This problem asks for the strain along [010] under uniaxial stress that brings the uniaxial stress of ZrPtS4 (P2/m) to 2.03 GPa, within 0.30 GPa. Each run is a PBE+D3(BJ) calculation in VASP 6.6.1. The settings for which runs can be made are limited to -2, -1, +1 and +2 %. Values between or beyond these cannot be calculated.

The initial calculation at -2 % yields -3.07 GPa.

The current value is too low. It is known that more stretching needs more tensile stress, so the search continues with +1 %, which yields 1.47 GPa.

The change was in the right direction but too small. Moving further, to +2 %, gives 2.91 GPa.

Neither +1 % nor +2 % gives a result within the tolerance, although the target of 2.03 GPa lies between them and they are neighbours among the available settings. The nearer one is +1 %, with 1.47 GPa. By linear interpolation, the target would be reached at about +1.4 %.